### The biaxial strain in the (001) plane at which Ni3PtSi3Ge (Pm) reaches a given volume per atom

The runs below search for the biaxial strain in the (001) plane that gives Ni3PtSi3Ge (Pm) a volume per atom of 13.559 Å³, allowing 0.030 Å³ either way. They were done with PBE in VASP 6.6.1. Within this data set, results can only be looked up at -2.4, -1.2, 0, +1.2 and +2.4 %.

Starting at -2.4 %, the calculation gives 13.111 Å³. Because stretching a crystal usually gives it more volume, a value that is too low tells us which side to search next. The next setting is -1.2 %, with a result of 13.260 Å³. The last two runs define a straight line that meets the target at about +1.2 %. The nearest setting available is +1.2 %, where the calculation gives 13.559 Å³. That lies close enough to the target of 13.559 Å³, so no further runs are needed.